Among 11 crystals that contain rhodium, one with a density of 6.445 g/cm³, within 0.400 g/cm³, is wanted. Calculations with PET-OMAD-S in UPET treat one candidate at a time. The table below lists the mean atomic masses of the candidates, which are already known.

| candidate | structure | mean atomic mass (u) |
|---|---|---|
| Al8Co3Ni4Rh | P4/mmm | 45.65 |
| Pt6RhIr | P-6m2 | 183.20 |
| NiRhMo6 | Pm-3 | 92.16 |
| RhS2 | rutile | 55.68 |
| Zr3Cu2Rh | Cmmm | 83.95 |
| PtRhMo6 | Pm-3 | 109.21 |
| RhSb2Se8 | P-1 | 88.93 |
| AuRh | P4/nmm | 149.94 |
| Zr2AlRh4Bi | R-3m | 103.76 |
| RhRu | P4/mmm | 101.99 |
| RhB | NiAs type | 56.86 |

For crystals that contain rhodium, previous results link the two properties. A higher mean atomic mass usually comes with a higher density. This guides the choice. A first calculation for Zr3Cu2Rh gives a density of 8.253 g/cm³. The result exceeds the target. We therefore turn to RhB, whose mean atomic mass of 56.86 u is lower. Its value is 9.532 g/cm³. Contrary to the rule of thumb, RhB takes the result further from the target. Other factors besides the mean atomic mass must play a part. We go on. Since the value is too high, the next candidate should have a lower mean atomic mass. For Al8Co3Ni4Rh (45.65 u), the result is 6.454 g/cm³. This meets the target of 6.445 g/cm³ within the tolerance. The crystal sought has been found after three runs.